**Finding the biaxial strain in the (001) plane that gives SrCaTi2O6 (Cmmm) the density we want**

Here we're looking for the biaxial strain in the (001) plane that gives SrCaTi2O6 (Cmmm) a density of 4.41 g/cm³, within 0.01 g/cm³. The calculations are done with RPBE+U in the unnamed code. The runs are limited to -2, -1, 0, +1 and +2 %, with nothing in between.

Our first run is at 0 %, and it comes out at 4.32 g/cm³. We know that stretching a crystal usually lowers its density. With the current value too low, the sensible next step is -1 %, and that gives 4.37 g/cm³. From a straight line through the last two runs, the target should be around -1.8 %. We run at -2 %, the nearest available setting, and get 4.43 g/cm³. Neither -2 % nor -1 % gets within the tolerance of the target, even though 4.41 g/cm³ falls between their results and there is no setting in between. Of the two, -2 % comes closest, at 4.43 g/cm³. Drawing a line between them, we'd expect to reach the target near -1.7 %.